**Finding the biaxial strain in the (001) plane at which In3As2N (Imm2) has a given mean nearest-neighbour distance**

We want the mean nearest-neighbour distance of In3As2N (Imm2) to be 2.334 Å, within 0.001 Å. The question is which biaxial strain in the (001) plane gives this. Calculations with PBEsol in Quantum ESPRESSO 7.5 answer it. Only the following settings can be computed: 0, +1, +2 and +3 %.

At +1 %, the first calculation gives 2.330 Å. The value so far is too low. We know that stretching a crystal usually moves its atoms apart. So the next setting is +3 %, on the side this points to. It gives 2.338 Å. By a linear estimate, the target is reached at about +2.0 %. We take +2 %, the nearest setting. The run gives 2.334 Å. That is within the tolerance, and no further run is needed.